**Tuning the lattice parameter a of BiSbTeSe2 (R3m) through the share of Se replaced by S**

Using PBE+D3(BJ) in VASP 6.6.1, we seek the share of Se replaced by S for which the lattice parameter a of BiSbTeSe2 (R3m) comes to 7.14 Å, allowing a tolerance of 0.01 Å. Only the settings 0, 25, 50, 75 and 100 % were available for the calculations, and any answer must be drawn from them.

The search opens with a run at 0 %, which gives 7.22 Å. With the first run at a limit of the range and its value too high, the search could move in one direction only. It turned next to 25 %, and the result was 7.18 Å. From the last two runs, a linear estimate puts the target at roughly 50 %. At 50 %, the closest setting available, the result is 7.14 Å. This meets the target of 7.14 Å within the tolerance, and the search stops.